The question is at which thickness of a film with (110) faces the density of states near the Fermi level of NiPd (P4/mmm) reaches 1.69 states/eV per atom, within 0.01 states/eV per atom. I answered it with PBEsol calculations in VASP. We can only run the calculations at 5.6, 7.5, 9.4 and 11.3 Å.

At 9.4 Å, the first run gives 1.67 states/eV per atom.

The value lies below the target. To learn which way to go, a second run was made at 7.5 Å, giving 1.69 states/eV per atom.

This lies within the tolerance of the target, which ends the search.